### Biaxial strain in the (001) plane as a control on the volume per atom of SrTe (rock salt)

Calculations with PBEsol in VASP are used to determine the biaxial strain in the (001) plane at which SrTe (rock salt) has a volume per atom of 37.22 Å³, to within 0.08 Å³. It should be kept in mind that the calculations were restricted to -0.8, 0, +0.8 and +1.6 %.

A first calculation at 0 % gives a value of 36.17 Å³. The current value is too low, and the physics offers a clear guide here: stretching a crystal usually gives it more volume. Following this, the search turns to +0.8 %, where the value is 36.68 Å³. A straight line through the last two runs reaches the target at about +1.65 %. The nearest available setting is +1.6 %, which gives 37.20 Å³. The value falls within the tolerance, and the search stops here, having used three runs.